Question: which of 11 crystals that contain ruthenium has a formation energy of -0.4353 eV/atom, within 0.0700 eV/atom? The formation energy is calculated for one candidate at a time with SevenNet-0 in SevenNet. From earlier calculations, the mean nearest-neighbour distance of each candidate is:

```
candidate           mean nearest-neighbour distance (Å)
Nb3RuCN2 (I4mm)                                    2.16
ZrRuPb2O6 (Pmm2)                                   2.10
NiPdPtRu (Pmmm)                                    2.70
TiNb3Ru4 (P4/mmm)                                  2.70
PdPtRu2Si2 (P-6m2)                                 2.48
CoNiPtRu (Pmmm)                                    2.61
Ba2TiRuO6 (Pmm2)                                   2.15
Co6Ni5Ru3 (P3m1)                                   2.49
CoNiPtRu (P4mm)                                    2.57
AlRu (CsCl type)                                   2.60
HfRuPb2O6 (P4/mmm)                                 2.18
```

Among crystals that contain ruthenium, a larger mean nearest-neighbour distance has mostly gone with a higher formation energy in earlier results, and the search uses this as a guide.

A first calculation for Ba2TiRuO6 returns -2.4576 eV/atom. Next, NiPdPtRu, picked for its larger mean nearest-neighbour distance of 2.70 Å because the last value was too low. It returns 0.1251 eV/atom. From the last two results, a linear estimate calls for a mean nearest-neighbour distance of roughly 2.58 Å. Next is CoNiPtRu (P4mm), with 2.57 Å, returning 0.0301 eV/atom. Too high. Moving to a smaller mean nearest-neighbour distance, the next candidate is PdPtRu2Si2 (2.48 Å), which gives -0.4163 eV/atom. The crystal meets the requirement, so no further candidates are checked. Total: four runs.